I want the biaxial strain in the (0001) plane at which GaInO3 (P6_3/mmc) has a minimum direct gap of 1.624 eV, to within 0.010 eV. The runs are PBE calculations in Quantum ESPRESSO 7.5. I can only run the calculations at -1.6, -0.8, 0, +0.8 and +1.6 %.

Run 1, at 0 %, gives 1.561 eV.

Too low, and the direction is unknown after one run. Second run at +1.6 %: 1.440 eV.

From a straight line through the last two runs the target should lie at about -0.83 %. At -0.8 %, the closest I can use, I get 1.629 eV.

Close enough to 1.624 eV. I stop the search after three runs.